This search seeks the pressure for which ZnO (zinc blende) has a density of 5.841 g/cm³, with a tolerance of 0.020 g/cm³. Each run is a PBEsol calculation performed in Quantum ESPRESSO. Calculations are available only at the following settings: 0, 3, 6, 9 and 12 GPa.

The search begins at 9 GPa, where the result is 6.055 g/cm³.

The result up to this point is too high. Given that pressure raises the density, the setting 3 GPa is examined next. It gives 5.848 g/cm³. This is within the tolerance around the target, and no further runs are needed. The search required two runs in total.